### Target band gap in crystals of space group P3m1 that contain sulfur

The task is to identify which of 11 crystals of space group P3m1 that contain sulfur has a band gap within 0.1 eV of 0.4 eV, calculating the band gap with rSCAN in VASP 6.6.1 for one candidate at a time.

Values of volume per atom from earlier calculations are available for all candidates and are shown in the following table.

```
candidate   volume per atom (Å³)
ReWMoS9                     26.8
MgZnSeS                     22.7
Cd3SeS2                     26.5
Mg3SeS2                     23.7
Cd2TeS                      30.1
MgZn3Se2S2                  21.9
Hg2TeS                      30.8
Hg3SeS2                     27.3
Zn3SeS2                     20.5
CdPbS2                      29.9
CaZnSeS                     26.6
```

The search draws on a trend seen earlier for crystals of space group P3m1 that contain sulfur: a larger volume per atom mostly comes with a smaller band gap.

The search begins with MgZnSeS, which gives 2.5 eV. That is too high, so a crystal with a larger volume per atom comes next: CdPbS2, with a volume per atom of 29.9 Å³. It gives 1.4 eV. Since the value is above the target, the next candidate has a larger volume per atom: Hg2TeS at 30.8 Å³, giving 0.0 eV. Joining the last two results by a straight line gives a volume per atom of roughly 30.5 Å³. Among those left, Cd2TeS is nearest at 30.1 Å³. It yields 0.4 eV. This crystal meets the target of 0.4 eV, and the search stops here.